What we set out to find was the biaxial strain in the (001) plane that brought the band gap of CdF2 (fluorite) to 2.85 eV within 0.01 eV, using PBEsol calculations in Quantum ESPRESSO. Only the settings 0, +0.75, +1.5 and +2.25 % are admissible for the calculations.

We started at 0 % and got 2.88 eV. That first run, at the outermost setting, gave a value that was too high. Nothing lay past it, so we went the other way to +0.75 %, and the result was 2.84 eV. That fell inside the tolerance, and we were done after two runs. For exactly 2.85 eV, interpolating between the runs gave a setting of about +0.562 %.